The task was to identify, among 8 crystals of space group C2/m that contain sulfur, a crystal with a band gap of 0.384 eV ± 0.020 eV. I calculated candidates one by one using PBE in Quantum ESPRESSO. Structural relaxation was done separately, with PBEsol, before these runs.

I list the candidates with their mean atomic mass, which was available before the search.

```
candidate,mean atomic mass (u)
Pb2SeS,131
Mn3Co3S2O4,39
HfTiSn2S8,60
Mo2S3O3,42
Pb4TeSe2S,143
Fe2SO,40
Nb2S5,49
Pb6Te2SeS3,139
```

I guide the choice by a trend seen in earlier results for crystals of space group C2/m that contain sulfur: those with a higher mean atomic mass mostly have a larger band gap. I began with Mn3Co3S2O4, whose band gap I calculated as 0.000 eV. To bring the value up, I picked Pb4TeSe2S, with a higher mean atomic mass (143 u), and got 0.392 eV. That matches the target of 0.384 eV within the tolerance, so this is the crystal I was after.